We seek the thickness of a film with (10-11) faces at which Zr3O2 (R-3c) has a mean nearest-neighbour distance of 2.1991 Å, to within 0.0020 Å. The answer comes from r2SCAN calculations run in the unnamed plane-wave code. The accessible settings are limited to 6.9, 9.2, 11.5 and 13.8 Å.

A first run at 13.8 Å gives 2.2078 Å.

The opening run, at an outermost setting, returned a value above the target. All remaining candidates lie on one side of it. The search continues with 11.5 Å, which gives 2.1995 Å.

With this value the target is reached within the tolerance. The search is complete.